**Finding the biaxial strain in the (001) plane that gives VWSe2N2 (P4/mmm) a target in-plane stress**

The in-plane stress of VWSe2N2 (P4/mmm) depends on the biaxial strain in the (001) plane. Which biaxial strain in the (001) plane gives 15.12 GPa, within 2.00 GPa? PBE+D3(BJ) calculations in VASP 6.6.1 are used to find out. Runs are available only at -3, -1.5, +1.5 and +3 %.

First run: −3 %, giving −20.57 GPa. Current value: too low. It is known that more stretching needs more tensile stress. That points to −1.5 %, which gives −9.63 GPa. The last two runs, joined by a straight line, point to about +1.9 %. The closest available setting is +1.5 %, which gives 8.26 GPa. By a straight line through the last two results, the target lies near +2.7 %. So the next run is at +3 %. It gives 15.35 GPa. That is close enough to 15.12 GPa. Search done after four runs.